Screening crystals that contain cadmium for a target minimum direct gap

The task is to find, among 10 crystals that contain cadmium, a crystal whose minimum direct gap is 3.11 eV, with a tolerance of 0.08 eV. Each candidate is calculated in turn using HSE06@PBE in GPAW. All structures had first been relaxed with PBEsol, and the calculations were then done on them.

The mean atomic mass is already known for every candidate and is listed in the table below.

| candidate | structure | mean atomic mass (u) |
|---|---|---|
| Cd4Te3Se | P-43m | 114 |
| Zn3CdSeS3 | Pm | 60 |
| Cd4SiSnO8 | C2/m | 52 |
| CdHgS2 | R3m | 94 |
| Nb2ZnCdO7 | C2 | 43 |
| ZnCd5Te6 | R3 | 116 |
| Nb2ZnCdSe7 | C2 | 83 |
| ZnCd2Te3 | Cmc2_1 | 112 |
| Na2CdSnS4 | I-42m | 51 |
| CdPbS2 | Cm | 96 |

Among crystals that contain cadmium, a higher mean atomic mass has mostly gone together with a smaller minimum direct gap in earlier results, and this is used to choose among the candidates.

The first candidate is Nb2ZnCdSe7, whose minimum direct gap comes out as 1.15 eV. The result is below the target. We therefore move to a lower mean atomic mass and take Nb2ZnCdO7 (43 u), which gives 5.04 eV. The last two results, taken on a straight line, point to a mean atomic mass of about 63 u. We therefore take Zn3CdSeS3, whose mean atomic mass of 60 u is nearest, and obtain 2.71 eV. From the last two results, a straight line suggests a mean atomic mass of about 57 u. The remaining candidate closest to this is Cd4SiSnO8 (52 u), giving 1.81 eV. Contrary to the rule of thumb, Cd4SiSnO8 takes us further from the target. Clearly mean atomic mass is not the only factor, and we continue. As the result lies below the target, the next choice is Na2CdSnS4, with a lower mean atomic mass of 51 u. It gives 3.14 eV. The result fits the target, so this is the crystal in question. In all, five runs were made.